## Finding a target shear modulus among crystals that contain aluminium

The target is a shear modulus of 21.6 GPa, with a tolerance of 3.0 GPa, among 11 crystals that contain aluminium. Each candidate is calculated separately with SevenNet-0 in SevenNet.

Here is the volume per atom of each candidate, taken from earlier calculations:

```
candidate        structure  volume per atom (Å³)
AlInCu2O4            P-3m1                  12.2
Zn2Al3GaO8            R-3m                  10.0
AlGa2PN2             I-4m2                  14.2
Al2TeSeS                Cc                  28.3
AlInAu        half-Heusler                  21.8
Al6AsP5              P-4m2                  21.2
Al5Ga3SbP7              Cm                  21.7
Al3GaIn2P2N4            P1                  15.3
Al2In3As5             Imm2                  27.0
LaAlO3                Imma                  11.1
NbAlO4                Pbcn                  10.4
```

Earlier results for crystals that contain aluminium show that those with a larger volume per atom mostly have a lower shear modulus. That guides the choice of the next candidate. First up is Al2TeSeS. Its shear modulus comes out at 13.5 GPa. The result is below the target, so I moved to a crystal with a smaller volume per atom, namely Al2In3As5 at 27.0 Å³. It gives 22.1 GPa. After two runs, the target is met by Al2In3As5 with 22.1 GPa.